Among 14 crystals of space group P-6, we seek a mean nearest-neighbour distance of 1.9286 Å, allowing a deviation of 0.0300 Å. Calculations with PBEsol in CP2K proceed one candidate at a time. For every candidate the mean atomic mass is already known. The table gives it.

```
candidate    mean atomic mass (u)
Hf3Rh3Si2Ge                 108.1
TaNbVC3                      60.1
Hf3Si3N8                     52.3
Ca3Ag3As2P                   69.4
AlPd6BBi                     98.4
Ge3Sn3N8                     49.0
Si3Ge3N8                     29.6
NbMo2N3                      54.5
ZrTaN2                       75.0
Pd6Si2Ge                     85.3
HfCrN2                       64.6
HfMoN2                       75.6
Zr6FeTeS                     84.8
Hf3Ge3N8                     61.8
```

For crystals of space group P-6, previous results indicate that mean atomic mass and mean nearest-neighbour distance mostly rise together, so that a higher mean atomic mass points to a larger mean nearest-neighbour distance. This serves as a guide in the search.

We take AlPd6BBi first and obtain a mean nearest-neighbour distance of 2.4158 Å. We are above the target and move to Ca3Ag3As2P, whose mean atomic mass of 69.4 u is lower. This gives 2.7728 Å. The rule of thumb fails for Ca3Ag3As2P, whose result lies further from the target. The mean atomic mass therefore does not determine everything, and we carry on. Since the result exceeds the target, the next candidate has a lower mean atomic mass. We take Ge3Sn3N8 (49.0 u) and find 1.9162 Å. With this crystal the search reaches its goal. It takes three runs in all.